We look among 16 crystals of two elements for one whose minimum direct gap is 5.711 eV, to within 0.200 eV. Each candidate is calculated separately with optB86b-vdW in VASP. The crystal structures were relaxed beforehand with r2SCAN+D3(BJ), a different method from the one used here.

The mean atomic mass of every candidate is already known:

| candidate | mean atomic mass (u) |
|---|---|
| InSe (P6_3mc) | 96.90 |
| C5F4 (P2_1/c) | 15.12 |
| GeF4 (C2/c) | 29.72 |
| AsF5 (P6_3/mmc) | 28.32 |
| Te2C (R-3c) | 89.07 |
| CO2 (R-3c) | 14.67 |
| SiF4 (C2/c) | 20.82 |
| PBr2 (P-1) | 63.59 |
| GaTe (P-6m2) | 98.66 |
| GaSe (P6_3/mmc) | 74.35 |
| AlSe (P6_3mc) | 52.98 |
| SnS2 (P6_3mc) | 60.94 |
| CS2 (R-3c) | 25.38 |
| GaSe (P6_3mc) | 74.35 |
| Se2C (R-3c) | 56.65 |
| ZrS2 (P6_3mc) | 51.78 |

Among crystals of two elements, a higher mean atomic mass has mostly gone with a smaller minimum direct gap in earlier results, so the search uses that.

Starting with PBr2, we get a minimum direct gap of 2.004 eV. The value falls short. A lower mean atomic mass should help, so SiF4, at 20.82 u. It gives 8.049 eV. A linear estimate puts the required mean atomic mass at about 37.36 u. Among the remaining crystals GeF4, at 29.72 u, is nearest. Its result is 5.760 eV. That matches the target of 5.711 eV, so this crystal is the one, found after three runs.